**A crystal with a prescribed maximum zone-centre phonon frequency without LO shift from among crystals that contain platinum**

The question here is which of 13 crystals that contain platinum has a maximum zone-centre phonon frequency without LO shift of 206.92 cm⁻¹, to within 7.00 cm⁻¹. I calculated the maximum zone-centre phonon frequency without LO shift of the candidates one after another with PBEsol, using CP2K. Earlier calculations provide the mean nearest-neighbour distance for each of the candidates. These values are collected in the table below.

\begin{tabular}{lrr}
\hline
candidate & structure & mean nearest-neighbour distance (Å) \\
\hline
PdPt2 & P-3m1 & 2.7550 \\
YPtAs & half-Heusler & 2.7510 \\
Al3Pt & Cu3Au type & 2.7660 \\
Pt3Sn & Cu3Au type & 2.8565 \\
Hg2Pt & P4/mmm & 2.7951 \\
TiAlPt2 & P4/mmm & 2.6728 \\
MnPt & P4/mmm & 2.6907 \\
PtIr & R-3m & 2.7312 \\
MnPtSb & half-Heusler & 2.6852 \\
Cu3Pt & Cu3Au type & 2.6022 \\
PtSi & Pnma & 2.4299 \\
PtMoSi & half-Heusler & 2.5505 \\
PtMo & Pmma & 2.7210 \\
\hline
\end{tabular}

Within crystals that contain platinum, earlier calculations show that the maximum zone-centre phonon frequency without LO shift mostly moves against the mean nearest-neighbour distance, such that a larger mean nearest-neighbour distance means a lower maximum zone-centre phonon frequency without LO shift. The search followed this trend.

I started the search with PtMo, whose maximum zone-centre phonon frequency without LO shift came out as 232.45 cm⁻¹. The result lies above the target, which calls for a larger mean nearest-neighbour distance. I took PdPt2, at 2.7550 Å, and its calculation gave 205.82 cm⁻¹. This crystal is therefore the one I was looking for.